To identify a crystal with a band gap of 0.56 eV (tolerance 0.04 eV) among 8 crystals that contain arsenic, candidates were calculated sequentially with HISS+SOC in the unnamed code. All calculations used geometries relaxed beforehand with r2SCAN.

For all candidates the mean atomic mass is available in advance:

| candidate | mean atomic mass (u) |
|---|---|
| InAs (zinc blende) | 95 |
| In5SbAs3P (R3m) | 95 |
| W3As4 (I4/mmm) | 122 |
| Ga5SbAs3P (R3m) | 73 |
| In2AsN (P3m1) | 80 |
| Al5SbAs3P (R3m) | 51 |
| AlGa3InAs5 (R3m) | 73 |
| B5SbAs3P (R3m) | 43 |

Among crystals that contain arsenic, a higher mean atomic mass has mostly been found together with a smaller band gap in earlier results. This trend is used to select candidates.

The search starts with Al5SbAs3P, which gives 1.02 eV. The result exceeds the target. The next candidate has a higher mean atomic mass: Ga5SbAs3P (73 u), which gives 0.56 eV. The result matches the target, which identifies this crystal as the one sought and ends the search.